Locating a crystal with a set effective hole mass among crystals of space group Fm-3m

The effective hole mass of 9 crystals of space group Fm-3m is calculated one candidate at a time, with TPSS in VASP, until one reaches 0.36 mₑ within 0.03 mₑ. The table gives the band gap of every candidate from earlier calculations.

```
candidate,band gap (eV)
Rb2AgBiCl6,1.918
HfTiSn2O6,1.787
ScTaPb2O6,2.595
HfTiPb2O6,2.463
K2PtCl6,2.065
MgSn2TeO6,2.111
ScTaSn2O6,1.851
Sr2HfGeO6,4.409
Rb2AgSbCl6,1.433
```

Within crystals of space group Fm-3m, earlier results show band gap and effective hole mass mostly rising together, a larger band gap with a larger effective hole mass. This guides the search. The first candidate is MgSn2TeO6, with an effective hole mass of 0.54 mₑ. Too high. Next is a crystal with a smaller band gap: Rb2AgBiCl6, at 1.918 eV. It gives 0.45 mₑ. The last two results, joined by a straight line, suggest a band gap of about 1.725 eV. The nearest candidate still available is HfTiSn2O6 at 1.787 eV. It gives 0.37 mₑ. This meets the target within the tolerance, so the search ends here with this crystal.